# A prescribed band gap for Al3SbAsP (P3m1) and the pressure required to reach it

The following question is considered: at which pressure is a band gap of 0.29 eV obtained for Al3SbAsP (P3m1), within 0.02 eV? It is answered by calculations with PBE in VASP. The settings open to calculation are restricted to 0, 2, 4, 6 and 8 GPa.

The first run, at 4 GPa, gives 0.38 eV. The result lies above the target, and one run does not indicate the direction of change. A second run is therefore made at 8 GPa, giving 0.19 eV. A straight line through the last two runs reaches the target at about 5.9 GPa. The nearest available setting is 6 GPa, which gives 0.28 eV. Since this falls within the tolerance, the search is complete, three runs having been made.